### A crystal with a given mean nearest-neighbour distance among crystals of space group P-3m1

We look among 11 crystals of space group P-3m1 for a mean nearest-neighbour distance of 1.8380 Å within 0.0400 Å, calculating one candidate after another with PBEsol in VASP 6.6.1.

Known mean atomic mass of each candidate:

| candidate | mean atomic mass (u) |
|---|---|
| Cs2HfVBr6 | 97.47 |
| Ta3Nb3C2N4 | 75.13 |
| NaCoO2 | 28.48 |
| AlRu3Si2 | 64.39 |
| MgAl2Ge2 | 44.71 |
| BaCd2As2 | 102.40 |
| MnCoPd | 73.43 |
| TiAl3Ni2 | 41.03 |
| Li2MnF6 | 20.31 |
| Li2InRhO4 | 36.95 |
| RuOs | 145.65 |

The choice is guided by earlier results for crystals of space group P-3m1: a higher mean atomic mass mostly means a larger mean nearest-neighbour distance.

Start with Ta3Nb3C2N4: 2.1804 Å. Too high. Next is TiAl3Ni2, whose mean atomic mass is lower (41.03 u). Result: 2.4896 Å. Against the rule of thumb, TiAl3Ni2 lands further from the target. Mean atomic mass alone does not decide, and the search goes on. To come down, the search turns to a lower mean atomic mass: Li2MnF6 (mean atomic mass 20.31 u) yields 1.8538 Å. This matches 1.8380 Å within the tolerance, so this crystal is the one looked for.